One candidate at a time, PBEsol calculations in VASP give the volume per atom of 10 crystals of space group P4/mmm until one reaches 12.673 Å³, within 0.300 Å³. The mean atomic mass is already known for every candidate:

| candidate | mean atomic mass (u) |
|---|---|
| Li2BrCl | 32.3 |
| Ca2RuPbO6 | 48.4 |
| CaTa3Pb2O9 | 76.1 |
| La2TeS | 109.4 |
| MnFeNi5Pt | 74.9 |
| MnAl3N | 30.0 |
| BaHfSO2 | 76.0 |
| Mn3BN3 | 31.1 |
| LiHf2AlO6 | 48.7 |
| Zr2NiPd | 86.9 |

For crystals of space group P4/mmm, a higher mean atomic mass has mostly come with a larger volume per atom in earlier results, and the choice uses this.

The first candidate is Ca2RuPbO6. Its volume per atom comes out as 13.356 Å³. Too high. A crystal with a lower mean atomic mass comes next: Li2BrCl, at 32.3 u. It gives 18.080 Å³. Mean atomic mass pointed one way, but the result for Li2BrCl went the other. The rule of thumb has limits. To bring the value down, the next candidate has a lower mean atomic mass: MnAl3N (30.0 u). It returns 12.672 Å³. Done in three runs: this crystal is the one that was looked for.